### Target mean nearest-neighbour distance for BaZrO3 (cubic perovskite): search over shear strain between [110] and [001]

The aim is to find the shear strain between [110] and [001] at which the mean nearest-neighbour distance of BaZrO3 (cubic perovskite) reaches 2.260 Å, within 0.001 Å. This is determined by calculations with PBEsol in the unnamed plane-wave code. Runs can be performed at 0, +1.5, +3 and +4.5 %, and at no other setting.

Run 1 is made at +3 % and gives 2.257 Å.

The result falls short of the target. To establish the direction, a second run is made at +4.5 %. It gives 2.254 Å.

The linear estimate from the last two runs is about +1.5 %. The run is made at +1.5 %, the nearest available setting, and gives 2.260 Å.

This meets the target within the tolerance. In total, three runs were needed.